PBEsol calculations in GPAW, one candidate at a time, are used to find which of 10 crystals that contain scandium reaches a band gap of 3.0 eV within 0.1 eV. From earlier calculations, the candidates have the following mean nearest-neighbour distances:

\begin{tabular}{lr}
\hline
candidate & mean nearest-neighbour distance (Å) \\
\hline
BaSc2SnO6 (R32) & 2.048 \\
ScTe (rock salt) & 2.898 \\
ScReC2 (P6\_3/mmc) & 2.167 \\
ScCuS2 (R-3m) & 2.227 \\
Sc2Ni2SnSe (R3m) & 2.525 \\
ScIn3N4 (Pm-3m) & 2.302 \\
Ba4Y2ScAlSe10 (Cm) & 2.758 \\
Y2ScAlO6 (P4/mmm) & 2.030 \\
YScAlN3 (Amm2) & 2.132 \\
LuScAl2O6 (I-42m) & 1.932 \\
\hline
\end{tabular}

Earlier results for crystals that contain scandium show that a larger mean nearest-neighbour distance mostly goes with a smaller band gap, which guides the choice.

First, ScIn3N4 is calculated: 0.2 eV.

To raise the result, the next candidate has a smaller mean nearest-neighbour distance: LuScAl2O6 at 1.932 Å, yielding 3.0 eV.

This crystal meets the target of 3.0 eV, ending the search after two runs.